## On the biaxial strain in the (001) plane required for a given in-plane stress of Pb5Te3Se2 (C2/m)

The aim was an in-plane stress of 0.3 GPa for Pb5Te3Se2 (C2/m), to within 0.1 GPa, by adjusting the biaxial strain in the (001) plane. The calculations used MACE-MPA-0 in MACE 0.3.16. Calculations can only be run at the following settings: -1, -0.5, +0.5 and +1 %.

At -0.5 %, the calculation gives -0.4 GPa.

At this point the result is too low. It is known that more stretching needs more tensile stress, so the search moves to +0.5 %. This gives 0.4 GPa.

The result is within the tolerance, which ends the search after two runs.